## Selecting crystals that contain titanium by density

The density of 15 crystals that contain titanium is calculated one by one with MACE-MPA-0 in MACE 0.3.16 until one comes to 2.97 g/cm³ within 0.20 g/cm³.

Candidates listed with their known mean atomic mass:

<table>
<tr><th>candidate</th><th>structure</th><th>mean atomic mass (u)</th></tr>
<tr><td>TiNbVN3</td><td>C2/c</td><td>39</td></tr>
<tr><td>La2TiRuO6</td><td>P4/mmm</td><td>52</td></tr>
<tr><td>Ti3SiC2</td><td>P6_3/mmc</td><td>33</td></tr>
<tr><td>TiGe3As4O2</td><td>P1</td><td>60</td></tr>
<tr><td>HfTi2Nb3N6</td><td>C2/m</td><td>53</td></tr>
<tr><td>Sr2ZrTiO6</td><td>P4/mcc</td><td>41</td></tr>
<tr><td>Ti3BeGa2</td><td>P-3m1</td><td>49</td></tr>
<tr><td>Ti3Nb2C2N3</td><td>R3m</td><td>40</td></tr>
<tr><td>Ti3GeO8</td><td>Imm2</td><td>29</td></tr>
<tr><td>Ti2NbSi4Ge2</td><td>C222</td><td>50</td></tr>
<tr><td>Ti5NbO10</td><td>Amm2</td><td>31</td></tr>
<tr><td>MgTiO3</td><td>P4mm</td><td>24</td></tr>
<tr><td>Hf3TiS8</td><td>Pmm2</td><td>70</td></tr>
<tr><td>ZrTiN2</td><td>P3m1</td><td>42</td></tr>
<tr><td>TiCo2Sn</td><td>Heusler</td><td>71</td></tr>
</table>

Earlier results for crystals that contain titanium show that those with a higher mean atomic mass mostly have a higher density. This trend guides the choice of candidates, and it applies only to crystals that contain titanium.

Hf3TiS8 comes first and gives 4.47 g/cm³. Too high: the search moves to a lower mean atomic mass, choosing TiGe3As4O2 (60 u). The result is 4.23 g/cm³. This is too high, so a crystal with a lower mean atomic mass is next: Ti2NbSi4Ge2, with 50 u. It gives 5.57 g/cm³. With Ti2NbSi4Ge2, the result moved the wrong way despite its mean atomic mass. Other factors play a part, and the search goes on. The next candidate, Ti3GeO8, has a lower mean atomic mass of 29 u and gives 3.98 g/cm³. The result exceeds the target. Next is MgTiO3, whose mean atomic mass is lower at 24 u, and it gives 3.04 g/cm³. The search stops here, since this crystal meets the target. Total: five runs.